The aim is to find the pressure that brings the volume per atom of CsBr (CsCl type) to 36.9 Å³, to within 0.7 Å³. Each run is a calculation with PBEsol in VASP. Calculations are available only at 0, 2, 4 and 8 GPa.

The search begins at 8 GPa, which gives 29.6 Å³. So far the value is too low. It is known that pressure lowers the volume per atom, and this points to 4 GPa as the next setting. The calculation there gives 32.5 Å³. A straight line through the last two runs reaches the target at about -2.1 GPa. The nearest available setting is 0 GPa, which gives 38.3 Å³. The runs at 0 GPa and 4 GPa lie on either side of the target, so 2 GPa, between them, is tried. It gives 34.7 Å³. Since 0 GPa and 2 GPa are neighbouring settings whose results bracket the target of 36.9 Å³, and neither is within the tolerance, no setting fits. The best available is 0 GPa, giving 38.3 Å³. Joining the two results by a straight line suggests about 0.8 GPa.